This search targets a transverse speed of sound of 2.35 km/s, within 0.07 km/s, among 11 crystals that contain indium. Each candidate is calculated separately with PET-MAD-S 1.6 in UPET.

The table lists each candidate with its known mean atomic mass.

```
candidate	structure	mean atomic mass (u)
In3AgSb2Te2	P-4m2	119
In6AsP5	P3m1	77
Al2InAsP4	P3m1	46
AlIn2Sb2N	C2/m	86
Sc4InN5	I4/m	36
In5Sb2AsN2	C2	92
YGa2InN4	P2/m	50
GaInS3	R3c	56
InCuSe2	Pmn2_1	84
Ga2In2Sb2AsP	Cm	90
Ga2InSb3	I-4m2	103
```

Guided by earlier results for crystals that contain indium, in which the transverse speed of sound is mostly lower where the mean atomic mass is higher, the search proceeds accordingly.

For YGa2InN4, the first candidate, the transverse speed of sound comes out as 3.37 km/s.

To lower the result, the search moves to a higher mean atomic mass with In6AsP5 (77 u), which gives 2.43 km/s.

Drawing a straight line through the last two results suggests a mean atomic mass near 79 u. The nearest remaining candidate is InCuSe2 (84 u), giving 1.85 km/s.

Outcome of the search: no match. The guiding rule and the data so far call for a mean atomic mass between 77 u and 84 u. No untried candidate lies in this window. Across three runs, the closest value, 2.43 km/s, was obtained for In6AsP5.